This section looks for the share of In replaced by Al at which the density of InSe (C2/m) comes to 3.73 g/cm³ (to within 0.10 g/cm³). The calculations use r2SCAN+D3(BJ) in the unnamed plane-wave code. Runs are possible at 0, 25, 50, 75 and 100 % and at no other settings.

At 25 %, the starting point, the result is 5.39 g/cm³. The result exceeds the target, but it does not tell us which way to go. A second run at 50 % gives 4.72 g/cm³. Moving in the same direction, since the last step did not go far enough, we try 100 % and obtain 3.35 g/cm³. The last two points, joined by a straight line, reach the target at about 86 %. The closest available setting, 75 %, gives 4.02 g/cm³. The target of 3.73 g/cm³ lies between the results for 75 % and 100 %, which are neighbouring settings, yet neither result falls within the tolerance. The closer of the two is 75 %, with 4.02 g/cm³. A straight line between the two results reaches the target at about 86 %.